Using LAMMPS with EAM, we calculate the change in volume per atom of 8 lead-doped crystals that contain platinum, one at a time, until one reaches 4.61 % within 0.08 %. For each candidate, the distance to the site's neighbours is already known from earlier calculations:

| candidate | crystal structure | defect | mean distance to neighbours (Å) |
|---|---|---|---|
| AlPt3 | Cu3Au type | Pb-doped, cell of 32 atoms | 2.920 |
| AuPt7 | Fm-3m | Pb-doped, cell of 32 atoms | 2.953 |
| Pt | fcc | Pb-doped, cell of 27 atoms | 2.893 |
| Au4Pt | R-3m | Pb-doped, cell of 35 atoms | 3.015 |
| Al2Pt | antifluorite | Pb-doped, cell of 24 atoms | 2.789 |
| Fe3Pt | Cu3Au type | Pb-doped, cell of 32 atoms | 2.734 |
| PdPt | R-3m | Pb-doped, cell of 32 atoms | 2.888 |
| Al3Pt5 | Pbam | Pb-doped, cell of 32 atoms | 2.926 |

For lead-doped crystals that contain platinum, earlier results suggest that the change in volume per atom is mostly smaller where the distance to the site's neighbours is larger, and the search follows this trend.

Starting with Pb-doped PdPt, we obtain a change in volume per atom of 2.58 %. The value is too low, and Pb-doped Fe3Pt, having a smaller distance to the site's neighbours of 2.734 Å, is therefore examined. It gives 4.65 %. This crystal is the one we were looking for, and the search ends here after two runs.